**Search over biaxial strain in the (0001) plane for a chosen minimum direct gap of AlGaInN3 (P3m1)**

I want to know at which biaxial strain in the (0001) plane the minimum direct gap of AlGaInN3 (P3m1) reaches 0.644 eV, within 0.006 eV. I answer this with PBEsol calculations in Quantum ESPRESSO. The available runs cover 0, +0.75, +1.5 and +2.25 % and nothing in between.

The first run, at 0 %, gives 0.552 eV. My first run used a setting at one end of the available range, and the value came out too low. That left only the settings on one side. I ran +1.5 % next, and it gave 0.646 eV. This lies close enough to the target of 0.644 eV, and I stopped after two runs. Between the runs, the interpolated setting for exactly 0.644 eV is about +1.468 %.